The search covers 9 crystals that contain lanthanum, with a target longitudinal speed of sound of 6.3 km/s and a tolerance of 0.1 km/s. Calculations are made with SevenNet-0 in SevenNet 0.13.0, one candidate at a time. The table below lists the volume per atom of every candidate, as obtained in earlier calculations.

| candidate | structure | volume per atom (Å³) |
|---|---|---|
| LaNbSi2O8 | I-4m2 | 12.166 |
| LaLu3S4 | Pm-3m | 20.983 |
| Sr3LaBi2 | Immm | 39.205 |
| LaScAlBiO6 | R3 | 13.392 |
| LaLuSc2O6 | P-3m1 | 14.281 |
| LaAlO3 | R-3c | 11.146 |
| KLaO2 | P6_3/mmc | 22.283 |
| CaLaTiAlO6 | F-43m | 11.366 |
| LaLuTa2O8 | C2 | 13.037 |

In choosing among the candidates, use is made of the observation that, for crystals that contain lanthanum, a larger volume per atom mostly goes with a lower longitudinal speed of sound.

LaScAlBiO6 is calculated first, giving 5.3 km/s.

Since the value is too low, LaAlO3 is calculated next for its smaller volume per atom of 11.146 Å³. The result is 6.3 km/s.

With 6.3 km/s, LaAlO3 meets the target of 6.3 km/s. In all, two runs were made.